## Screening crystals of space group C2/m by density

We look for a crystal with a density of 6.740 g/cm³ within 0.100 g/cm³ among 8 crystals of space group C2/m. Each candidate gets its own revPBE+D3 calculation in SIESTA 5.4.2. The candidates and their known mean atomic masses:

| candidate | mean atomic mass (u) |
|---|---|
| Al4GeO8 | 23.7 |
| Ga2O3 | 37.5 |
| AlGaO3 | 28.9 |
| Al2O3 | 20.4 |
| BiI | 167.9 |
| Na2CO3 | 17.7 |
| In4GeO8 | 50.8 |
| Ga4GeO8 | 36.9 |

Earlier results for crystals of space group C2/m show that those with a higher mean atomic mass mostly have a higher density. We use this to guide the choice.

We start with Ga4GeO8, which gives 5.397 g/cm³. That is too low, so we take a crystal with a higher mean atomic mass: In4GeO8, with 50.8 u. It gives 6.158 g/cm³. The result falls short of the target. Next comes BiI, whose mean atomic mass is higher at 167.9 u, and it yields 6.722 g/cm³. This meets the target 6.740 g/cm³, so this crystal is the one we look for. The search ends after three runs.